Which pressure yields a mean nearest-neighbour distance of 2.0936 Å (within 0.0008 Å) for SrTiO3 (cubic perovskite)? We answer with PBEsol calculations in VASP. The set of possible settings consists of 0, 1.5, 3 and 4.5 GPa and nothing in between.

The search begins at 0 GPa, which gives 2.1093 Å. The current result is too high. We use the fact that pressure usually brings the atoms closer together and choose 1.5 GPa as the next setting. This run gives 2.1037 Å. The linear estimate from the last two runs points to about 4.2 GPa. We run at 4.5 GPa, the closest available setting, and obtain 2.0932 Å. We accept this result, since it falls within the tolerance around the target 2.0936 Å. The search ends after three runs.